My goal was a density of 5.060 g/cm³ for AlGaO3 (R3c), within 0.010 g/cm³, by adjusting the biaxial strain in the (0001) plane. I did the calculations in the unnamed plane-wave code at the r2SCAN level. Runs are possible only at 0, +1.2, +2.4 and +3.6 %.

Starting at +1.2 %, I got a value of 5.228 g/cm³.
The value so far was too high. Since stretching a crystal usually lowers its density, I knew which side to go to, and the next run at +3.6 % gave 5.056 g/cm³.
This is close enough to 5.060 g/cm³, and the search ended with that run.
Exactly 5.060 g/cm³ should be reached near +3.54 %, interpolating between the results.